We ask at which pressure the bulk modulus of ZnO (zinc blende) reaches 168.79 GPa, within 1.00 GPa. PET-OMAD-S calculations in UPET answer this. Calculations are available only at 0, 1.5, 3 and 6 GPa.

The first run, at 0 GPa, gives 142.97 GPa. The search began at an end of the available settings. That result falls short of the target. The next candidate is 1.5 GPa, on the only side left. It yields 149.53 GPa. A straight line through the last two runs reaches the target at about 5.9 GPa. The nearest available setting is 6 GPa. It gives 168.88 GPa. The tolerance is met, and the search ends here.